**Finding the share of Si replaced by Ge that gives Co3NiSi8 (Cmmm) the wanted lattice parameter b**

This page tracks a search: what share of Si replaced by Ge brings the lattice parameter b of Co3NiSi8 (Cmmm) to 10.7129 Å, to within 0.0030 Å? The calculations use PBEsol in the unnamed plane-wave code. Only 0, 3.12, 6.25 and 12.5 % are available as settings for the runs.

Our first run uses 6.25 % and returns 10.6782 Å. The result falls short, and a single run does not tell us which way to move. A run at 0 % gives 10.6442 Å. The linear estimate from the last two runs points to about 12.6 %, so we run the nearest setting, 12.5 %, and get 10.7119 Å. That is within the tolerance, so no further runs are needed.